### Dependence of the density of GaInO3 (R32) on biaxial strain in the (0001) plane

Calculations with PBEsol in VASP are used to identify the biaxial strain in the (0001) plane that brings the density of GaInO3 (R32) to 6.81 g/cm³, within 0.01 g/cm³. Results can be obtained at -1, -0.5, 0, +0.5 and +1 %, and at no other settings.

At 0 %, the first run produces a value of 6.89 g/cm³.
It is known that stretching a crystal usually lowers its density. As the value at this stage is too high, the search proceeds to +0.5 %, which gives 6.85 g/cm³.
According to a linear estimate from the last two runs, the target lies at about +1.00 %. The calculation is carried out at +1 %, the nearest available setting, and produces 6.81 g/cm³.
The result is therefore close enough to the target of 6.81 g/cm³, and the search ends after three runs.